The goal is a volume per atom of 15.29 Å³, within 0.60 Å³. There are 10 crystals of two elements to choose from, and each is calculated with SOGGA in GPAW only when needed. The mean atomic mass of each candidate is already known and is listed below:

```
candidate  structure  mean atomic mass (u)
SnSe2      CdI2 type                  92.2
MgB2          P6/mmm                  15.3
MoSe2       P6_3/mmc                  84.6
TaS2       CdI2 type                  81.7
GaN           P6_3mc                  41.9
MoP          WC type                  63.5
MoTe2       P6_3/mmc                 117.0
SiO2           I-42d                  20.0
CdS         wurtzite                  72.2
HfTe2      CdI2 type                 144.6
```

Earlier results for crystals of two elements show that those with a higher mean atomic mass mostly have a larger volume per atom, and this guides the choice.

1. We start with SnSe2. Its volume per atom comes out as 26.11 Å³.
2. That is too high, so the next candidate should have a lower mean atomic mass: SiO2, with 20.0 u. It gives 15.21 Å³.

The search among the candidates therefore ends with this crystal, whose result lies within the tolerance.